The aim here is to find the pressure at which HfSnO4 (P4/mmm) has a lattice parameter c of 4.994 Å, within 0.004 Å. The lattice parameter c was calculated with LDA in SIESTA. The setting can take only the values 0, 4, 8 and 12 GPa, and no other values were available for the calculations.

The first run, at 12 GPa, gives 4.972 Å. At this point the value is too low. It is known that pressure usually shortens the lattice parameters. Following this, we chose 4 GPa, which gives 5.019 Å. The linear estimate based on the last two runs is about 8.3 GPa. At 8 GPa, the nearest setting available, the result is 4.995 Å. This is within the tolerance of the target, and the search ends here.